Setting biaxial strain in its plane to reach a chosen minimum direct gap in Sn2Pb2I7Br (single layer)

For Sn2Pb2I7Br (single layer), the question is which biaxial strain in its plane yields a minimum direct gap of 2.47 eV, within 0.01 eV. The answer is sought through PBE calculations performed with VASP 6.6.1. Only the settings 0, +1, +2 and +4 % are accessible to the calculations.

At 0 %, the initial calculation yields 2.54 eV.

An extreme setting was used for the first run, and the resulting value exceeded the target. The remaining settings all lie on one side of it. Of these, +1 % came next and gave 2.47 eV. With this result inside the tolerance, the search stops.